The aim here is to find the share of S replaced by Se that gives LaSO (Cmce) a band gap of 1.16 eV, within 0.04 eV. I ran the calculations with vdW-DF2 in SIESTA 5.4.2. All structures come from an earlier relaxation with PBEsol, and I used them as they were. Runs can be done at 0, 25, 50, 75 and 100 % and at no other setting.

At 75 %, the first run gave 0.86 eV. The value is too low, and one run alone does not show the direction. A second run at 25 % gave 1.27 eV. A linear estimate from the last two runs points to about 38 %. I used 50 %, the closest available setting, and it gave 1.18 eV. Since this lies within the tolerance, no further runs were needed. The search took three runs in total.